The objective is to find, among 9 crystals that contain boron, a crystal whose density of states near the Fermi level is 0.36 states/eV per atom within 0.02 states/eV per atom. Each candidate is calculated separately with PBEsol in SIESTA. Structural relaxation was carried out in advance with LDA, not with the method used for the values reported here.

The mean atomic mass of each candidate is already known and is listed below.

```
candidate	mean atomic mass (u)
MnNi3B2C2 (P-6m2)	34.58
Fe3NiB2 (Fmm2)	41.31
MnAu3B2C2 (P-6m2)	86.44
NiMo2B2 (Immm)	54.44
MnRh3B2C2 (P-6m2)	51.16
Al3BSb4 (R3m)	72.35
LuNi2B2C (I4/mmm)	54.33
MnPd3B2C2 (P-6m2)	52.48
MnRu3B2C2 (P-6m2)	50.47
```

For crystals that contain boron, earlier results indicate that the density of states near the Fermi level is mostly lower where the mean atomic mass is higher. This trend is used to select the next candidate. The initial candidate is LuNi2B2C, which gives 0.48 states/eV per atom. To lower the result, the next crystal has a higher mean atomic mass: NiMo2B2, at 54.44 u. Its calculation gives 0.36 states/eV per atom. This crystal matches the target of 0.36 states/eV per atom within the tolerance. The search ends after two runs.